## A screen of crystals that contain barium for a target formation energy

Using HSE06 in the unnamed plane-wave code, we went through 9 crystals that contain barium one candidate at a time, looking for one with a formation energy of -3.15 eV/atom, within 0.10 eV/atom.

The mean atomic mass is already known for every candidate and is listed below.

```
candidate	structure	mean atomic mass (u)
Ba2TiTaO6	Fm-3m	60
Ba2ScRuO6	Fm-3m	52
Ba3AlO5	I4/mcm	58
Ba2TaBiO6	R-3	76
BaNiCu2	R3m	81
Ba3GaO5	I4/mcm	62
CsBaBr3	Pnma	102
Ba2SrS3	Immm	76
Ba3Cu	Cmmm	119
```

Among crystals that contain barium, a higher mean atomic mass has mostly gone together with a higher formation energy in earlier results. This trend guides which candidate we try next.

1. We begin with Ba2SrS3, whose formation energy comes out at -2.31 eV/atom.
2. The value lies above the target, so we move to Ba2TiTaO6, whose lower mean atomic mass of 60 u should help. It gives -3.12 eV/atom.

This is close enough to -3.15 eV/atom to satisfy the tolerance, and we take this crystal as the result.